This memo records a search for the pressure at which Pd8SiPb3 (P-6m2) reaches a lattice parameter c of 11.31 Å, give or take 0.03 Å. All runs use PET-MAD-S 1.6 in UPET. Only the following settings can be run: 0, 4, 8 and 12 GPa.

The first run, at 4 GPa, gives 11.57 Å.

The value so far is too high. Since pressure usually shortens the lattice parameters, I moved to 8 GPa, which gave 11.39 Å.

That step went the right way but not far enough, so I moved on to 12 GPa. It gives 11.25 Å.

The search ends without a match. Between the neighbouring settings 8 GPa and 12 GPa the result crosses 11.31 Å, but neither run is within tolerance. I record 12 GPa as the closest, with 11.25 Å, and estimate by straight-line interpolation that 11.31 Å would be reached at about 10.3 GPa.

All runs from the steps above appear below in chronological order.

```
pressure (GPa)  c (Å)
4               11.57
8               11.39
12              11.25
```